Which of 12 crystals of space group Pmn2_1 that contain silicon has a formation energy of -0.30 eV/atom, within 0.05 eV/atom? The formation energy is calculated for one candidate at a time with PBE+U in VASP 6.6.1. The mean atomic mass of each candidate is already known:

\begin{tabular}{lr}
\hline
candidate & mean atomic mass (u) \\
\hline
Fe3SiO5 & 30.62 \\
EuBe2Si2O7 & 28.18 \\
Li2MnSiO4 & 20.11 \\
Eu2Si5N8 & 37.09 \\
Li2FeSiO4 & 20.23 \\
MnAg2SiO4 & 45.34 \\
CoCu2SiO4 & 34.76 \\
Co3SiO5 & 31.65 \\
Eu7TaSi4 & 113.08 \\
SrCo2Si2O7 & 31.14 \\
Na2MnSiO4 & 24.12 \\
CsVSi2O6 & 33.60 \\
\hline
\end{tabular}

The choice is guided by earlier results for crystals of space group Pmn2_1 that contain silicon, in which the formation energy is mostly higher where the mean atomic mass is higher.

For Co3SiO5, the first candidate, the formation energy comes out as -1.90 eV/atom. Since the value is too low, Eu7TaSi4 follows, with its higher mean atomic mass of 113.08 u. The result is -0.29 eV/atom. This meets the target of -0.30 eV/atom within the tolerance, so the crystal is the one looked for.